Among 10 crystals of space group Cmm2 that contain oxygen, we seek one whose maximum zone-centre phonon frequency without LO shift is 732.8 cm⁻¹ within 5.0 cm⁻¹, calculating candidates one by one with SevenNet-0 in SevenNet 0.13.0. The mean nearest-neighbour distance of every candidate is already known from previous calculations. The values are as follows.

| candidate | mean nearest-neighbour distance (Å) |
|---|---|
| TiIr2RuO8 | 1.9746 |
| HfTi2MoO8 | 1.9786 |
| HfTi2NbO8 | 1.9993 |
| HfTi2VO8 | 1.9394 |
| TaVRu2O8 | 1.9723 |
| HfTi2WO8 | 1.9808 |
| SiGeSn2O8 | 1.8905 |
| HfSiSn2O8 | 1.9262 |
| TiNbV2O8 | 1.9455 |
| TaVIr2O8 | 1.9826 |

The choice is guided by earlier results for crystals of space group Cmm2 that contain oxygen, in which the maximum zone-centre phonon frequency without LO shift is mostly lower where the mean nearest-neighbour distance is larger.

For SiGeSn2O8, the first crystal calculated, the maximum zone-centre phonon frequency without LO shift is 793.1 cm⁻¹.

The value lies above the target, and HfSiSn2O8, whose mean nearest-neighbour distance of 1.9262 Å is larger, is tried next. The result is 789.9 cm⁻¹.

To lower the result, a candidate with a larger mean nearest-neighbour distance is needed, and TaVRu2O8 (1.9723 Å) is calculated next, giving 660.3 cm⁻¹.

The two most recent results, taken as lying on a straight line, indicate a mean nearest-neighbour distance of approximately 1.9465 Å. TiNbV2O8, with 1.9455 Å, is closest to this and yields 732.8 cm⁻¹.

This is the crystal that was sought, and the search ends after four runs.